The volume per atom of Al4C3 (R-3m) is to be brought to 11.44 Å³, within 0.01 Å³, by adjusting the biaxial strain in the (0001) plane. All runs use PBEsol in ABINIT 10.8.3. Only the settings -0.5, 0, +0.5 and +1 % are accessible to the calculations.

At 0 %, the initial calculation yields 11.53 Å³. At this stage the result is too high. It is known that stretching a crystal usually gives it more volume. The search therefore moves to −0.5 %, where the value is 11.44 Å³. With this result inside the tolerance, the search stops.